## Finding the strain along [110] under uniaxial stress that gives BaTiO3 (P4mm) the wanted electronic permittivity

Task: find the strain along [110] under uniaxial stress at which the electronic permittivity of BaTiO3 (P4mm) reaches 6.222, within 0.010. We answer this with PBEsol calculations in VASP 6.6.1. You can run the calculation at -2.4, -1.2, 0, +1.2 and +2.4 %, but at no other setting.

We start at 0 %. The result is 6.285. The result is above the target. To find the direction, we run at -1.2 %. This gives 6.217.

This lies within the tolerance. The search took two runs. An interpolation between the runs puts exactly 6.222 at about -1.11 %.